The search varies the biaxial strain in the (0001) plane until the elastic constant C12 of GaBPN (P3m1) matches 107.63 GPa within 4.00 GPa, using PBEsol in Quantum ESPRESSO. Runs are possible at -3, -1.5, 0, +1.5 and +3 % only.

The search begins at 0 %, which yields 79.93 GPa. The result lies below the target. A second run at -1.5 % shows the direction and gives 99.83 GPa. The value moved toward the target without reaching it. A run further on, at -3 %, gives 120.80 GPa. The settings -3 % and -1.5 % are neighbours, and the target of 107.63 GPa lies between their results, but neither result falls within the tolerance. The closest is -1.5 %, with 99.83 GPa. A straight line between the two results reaches the target at about -2.1 %.

The table below lists every run described above, in the order of execution.

```
strain (%)  C12 (GPa)
0               79.93
-1.5            99.83
-3             120.80
```